Calculations with SevenNet at the SevenNet-0 level are used to find the biaxial strain in the (110) plane at which Sr2TiRuO6 (I4/m) has a volume per atom of 11.97 Å³ ± 0.02 Å³. The data set contains runs at -3, -2, -1 and 0 % and at no other settings.

At 0 %, the first calculation yields 12.36 Å³. The current value is too high. Since stretching a crystal usually gives it more volume, the next setting is -2 %, which gives 12.09 Å³.

A linear estimate based on the last two runs gives -2.9 %. The closest available setting is -3 %. It yields 11.96 Å³. That lies within the tolerance, so no further runs are made.